This search looks for the strain along [100] under uniaxial stress that gives FeAs2 (Pnnm) an effective electron mass of 1.184 mₑ, allowing 0.020 mₑ. All runs are done in VASP 6.6.1 with r2SCAN. The available settings are restricted to -3, -1.5, 0, +1.5 and +3 %.

A first calculation at 0 % gives 1.334 mₑ. This is above the target. One run does not show which direction lowers the value, so a second run is made at -1.5 %. It gives 1.454 mₑ. A straight line through the last two runs reaches the target at about +1.9 %. The nearest available setting is +1.5 %, which gives 1.244 mₑ. A straight line through the two latest results gives about +2.4 %. The nearest setting that can be used is +3 %. It gives 1.173 mₑ. This is within the tolerance of the target, and the search stops after four runs.